We ask at which biaxial strain in the (001) plane the volume per atom of YNbO4 (P2/c) reaches 12.23 Å³, within 0.02 Å³, and answer this with PET-MAD-S 1.6 calculations in UPET 0.3.1. Runs are available at 0, +0.8, +1.6 and +2.4 % and at no other settings.

The first run, at +2.4 %, gives 12.60 Å³. The value so far is too high. Since stretching a crystal usually gives it more volume, the next run moved to +0.8 %, which gave 12.35 Å³. From a straight line through the last pair of results, the target should be reached near +0.03 %. The nearest setting available to us is 0 %, and it yields 12.23 Å³. This is close enough to 12.23 Å³ to satisfy the tolerance, and the search stops at this point.